### Tuning the density of Ba2NF (P-3m1) by biaxial strain in the (0001) plane

The target is a density of 5.277 g/cm³ for Ba2NF (P-3m1), with a tolerance of 0.020 g/cm³. The setting varied is the biaxial strain in the (0001) plane. Each run uses PBE in SIESTA. Runs were possible only at the settings 0, +1.5, +3 and +4.5 %.

We begin at 0 %. The result is 5.555 g/cm³.

The result so far is too high. It is known that stretching a crystal usually lowers its density. The next run therefore uses +1.5 %. It gives 5.423 g/cm³.

By a linear estimate, the target lies at roughly +3.2 %. The run is made at +3 %, the nearest available setting. It returns 5.289 g/cm³.

The result is within the tolerance. No further runs are needed.